Using the unnamed code with PBEsol, we search for the pressure at which the mean nearest-neighbour distance of Mg3ZnO4 (P4/mmm) equals 2.092 Å within 0.004 Å. Calculations are possible at 0, 5, 10 and 20 GPa, but not at any setting in between.

At 0 GPa, the first calculation gives 2.103 Å.

The current value is too high, and pressure usually brings the atoms closer together. This points towards 5 GPa, where the result is 2.083 Å. The target of 2.092 Å lies between the results for 0 GPa and 5 GPa, which are neighbouring settings, but neither result falls within the tolerance. The closer of the two is 5 GPa, with 2.083 Å. A straight line between the two results would reach the target at about 2.8 GPa.